The question addressed here is at which biaxial strain in the (0001) plane the birefringence of MgS (P6_3mc) reaches 0.0017, within 0.0006. It is answered by PBEsol calculations in the unnamed code. The available runs are restricted to -2, -1, 0, +1 and +2 %, and no intermediate settings can be computed.

At +1 %, the first calculation yields 0.0039.

The value exceeds the target. Since one run does not indicate the direction of change, a second calculation is made at +2 %. It gives 0.0015.

Since this is within the tolerance, the search terminates here, having required two runs.

Interpolation between the runs places the setting for exactly 0.0017 at about +1.92 %.